## Targeting a specified band gap in SnO (Pmn2_1) through control of number of layers

The aim is to find the number of layers at which the band gap of SnO (Pmn2_1) reaches 1.824 eV, within 0.040 eV. This is determined by a series of rVV10 calculations in the unnamed plane-wave code. Within this study, a crystal can be evaluated at 1, 2, 3 and 4 layers only.

A first calculation is made at 4 layers and returns 1.654 eV.

The initial calculation was made at an extreme setting and produced a value below the target. This leaves only settings on one side, and the search proceeds to 2 layers, for which the result is 2.078 eV.

Since the target falls between the values obtained at 2 layers and 4 layers, an intermediate setting, 3 layers, is chosen next. This yields 1.818 eV.

The result lies within the tolerance, so the search is concluded.